## Screening films that contain zirconium for a specified density of states near the Fermi level

Calculations with PBEsol in Quantum ESPRESSO are used to find, among 15 films that contain zirconium, one whose density of states near the Fermi level equals 0.87 states/eV per atom within 0.05 states/eV per atom. One candidate is calculated at a time. For reference, the mean nearest-neighbour distances of the candidates, taken from earlier calculations, are as follows.

```
candidate        crystal structure                     film  mean nearest-neighbour distance (Å)
Zr3Al(0001)               P6_3/mmc                    7.5 Å                               2.9636
Zr2NbCN2(010)                 Imm2                    6.8 Å                               2.1852
ZrMoP2(11-20)                P-6m2                    9.9 Å                               2.4489
ZrNbCN(11-20)                  R3m                    8.0 Å                               2.1189
Zr3CN2(001)                   Immm                   14.6 Å                               2.2389
Zr4CN3(10-10)                    –   11 Å, C at the surface                               2.2537
Zr2NbN3(10-10)               P-3m1                   11.0 Å                               2.1369
ZrHf2Ti2N5(010)               Imm2                    4.4 Å                               2.1347
ZrC(001)                 rock salt                    7.0 Å                               2.2785
ZrTiN2(110)                 P4/mmm                    4.4 Å                               2.1074
ZrCdAu(110)                      –  10 Å, Cd at the surface                               2.8194
ZrTi3N4(110)                P4/mmm                    8.6 Å                               2.0364
Zr2Si(100)                  I4/mcm                    6.6 Å                               2.6958
ZrTi(10-10)                  P-3m1                   10.5 Å                               2.8583
ZrHf2Si3(100)                    –  10 Å, Zr at the surface                               2.5446
```

Among films that contain zirconium, a larger mean nearest-neighbour distance has mostly gone with a higher density of states near the Fermi level in earlier results, and the search uses this as a guide.

Calculated first, Zr2NbN3(10-10) has a density of states near the Fermi level of 0.46 states/eV per atom.

Too low, so the search moves to a larger mean nearest-neighbour distance. ZrMoP2(11-20), with 2.4489 Å, gives 0.62 states/eV per atom.

A straight line through the last two results puts the target at a mean nearest-neighbour distance of about 2.9364 Å. Of the remaining candidates, Zr3Al(0001) comes nearest (2.9636 Å) and gives 1.80 states/eV per atom.

On a straight line through the last two points, the target corresponds to a mean nearest-neighbour distance of approximately 2.5579 Å. The nearest remaining crystal, ZrHf2Si3(100) (2.5446 Å), gives 0.56 states/eV per atom.

The straight line through the two most recent results reaches the target at a mean nearest-neighbour distance of about 2.6494 Å. Zr2Si(100), whose mean nearest-neighbour distance of 2.6958 Å is nearest, yields 0.88 states/eV per atom.

The result is close enough to 0.87 states/eV per atom, so this is the crystal that was looked for. The search took five runs.